This search asks at which pressure the mean nearest-neighbour distance of HfSi4Ge4C (R3m) reaches 2.2514 Å, within 0.0020 Å. AM05 calculations in SIESTA answer it. Runs exist only at the following settings: 0, 2.5, 5 and 7.5 GPa.

The first run, at 0 GPa, gives 2.2677 Å. The current value is too high, and pressure usually brings the atoms closer together. The search therefore continues with 2.5 GPa, where it finds 2.2510 Å. The target, 2.2514 Å, is reached within the tolerance, and the search stops.